### Which of the crystals that contain aluminium has the wanted band gap

Among 16 crystals that contain aluminium, one with a band gap of 2.672 eV, within 0.100 eV, is wanted. Calculations with rSCAN in GPAW treat one candidate at a time. The structures used here come from an earlier relaxation with PBE.

The following table gives the known mean atomic mass of each candidate.

| candidate | structure | mean atomic mass (u) |
|---|---|---|
| Al3GaSb2AsP | Pm | 63 |
| AlSb | zinc blende | 74 |
| AlNiPtAs | Pmn2_1 | 89 |
| GaAlAs2 | P-4m2 | 62 |
| Al3InAs2P2 | Fmm2 | 51 |
| AlGaSbP | I2_12_12_1 | 62 |
| YAl3N4 | Pm | 28 |
| AlGa3In2P6 | C2 | 54 |
| Al2SbAs | Pmn2_1 | 63 |
| AlP | zinc blende | 29 |
| Al4GaInAs4P2 | Pmm2 | 55 |
| AlAgTe2 | P-3m1 | 98 |
| AlCuTe2 | R-3m | 86 |
| Al2Ga2AsP3 | Fmm2 | 45 |
| Al2GaN3 | P3m1 | 28 |
| Al2GaInO6 | R3 | 33 |

Among crystals that contain aluminium, a higher mean atomic mass has in earlier results mostly gone together with a smaller band gap. The search draws on this tendency.

For AlSb, the first candidate, the calculation yields 1.532 eV.

Too low a result points to a crystal with a lower mean atomic mass. The choice is Al3InAs2P2, with 51 u. It yields 1.615 eV.

The result falls short of the target. We therefore turn to AlP, whose mean atomic mass of 29 u is lower. Its value is 1.953 eV.

The next candidate, YAl3N4, has a lower mean atomic mass of 28 u, since the last result was too low. It gives 2.712 eV.

This meets the target of 2.672 eV within the tolerance. The crystal sought has been found after four runs.